Calculations with PET-OMat-S, performed in UPET 0.3.1, are used to locate the pressure at which CdAu2Pt2Ge (P-6m2) has a volume per atom of 16.929 Å³, within 0.030 Å³. Calculations are available only at the following settings: 0, 1.5, 3 and 4.5 GPa.

At 0 GPa, the starting point, the calculation returns 17.468 Å³. It is well established that pressure lowers the volume per atom. As the current result was too high, the setting 1.5 GPa was the sensible next choice, and it returned 17.279 Å³. The two latest results, joined by a straight line, suggest about 4.3 GPa. At 4.5 GPa, the closest available value, the calculation gives 16.919 Å³. The result falls within the tolerance, which concludes the search.

The runs described above are gathered here in a single table, arranged in the order of their execution.

```
pressure (GPa)  volume per atom (Å³)
0                             17.468
1.5                           17.279
4.5                           16.919
```